The static permittivity of ScInW2O8 (P-3m1) is to be brought to 11.14, within 0.10, by adjusting the pressure. All runs use PBEsol in the unnamed code. Only the settings 2, 4, 6 and 8 GPa are accessible to the calculations.

The run at 4 GPa returns 12.21. A second run is needed to find the direction, the first value being too high. It is made at 8 GPa and gives 11.16. With this result inside the tolerance, the search stops.